## Searching crystals of space group P3m1 that contain sulfur for a wanted Young's modulus

Using VASP 6.6.1 with PBE, we calculate the Young's modulus of 13 crystals of space group P3m1 that contain sulfur one at a time until one comes within 2 GPa of 45 GPa.

Earlier calculations give the mean nearest-neighbour distance of each candidate, as listed below.

| candidate | mean nearest-neighbour distance (Å) |
|---|---|
| Zn2SeS | 2.392 |
| Cd3SeS2 | 2.586 |
| Mg2ZnS3 | 2.408 |
| Zn4TeSeS2 | 2.425 |
| BeCdSeS | 2.309 |
| Hg4Te2SeS | 2.732 |
| MgZn2Hg3S6 | 2.453 |
| Ca3Se2S | 2.934 |
| Zn2Cd4TeS5 | 2.488 |
| Cd2SeS | 2.600 |
| MgZn2HgS4 | 2.411 |
| ZnHg2Te2S | 2.677 |
| Zn3CdSe2S2 | 2.443 |

Looking at earlier results for crystals of space group P3m1 that contain sulfur, a larger mean nearest-neighbour distance usually comes with a lower Young's modulus. The search makes use of this.

First up is ZnHg2Te2S, which gives 21 GPa. The last result is too low, which points to a crystal with a smaller mean nearest-neighbour distance. For Zn4TeSeS2, with 2.425 Å, we get 70 GPa. A linear estimate through the two most recent results gives a mean nearest-neighbour distance of about 2.554 Å. Of the candidates still available, Cd3SeS2 lies nearest at 2.586 Å, and its result is 44 GPa. This is the crystal we were looking for, so the search stops here.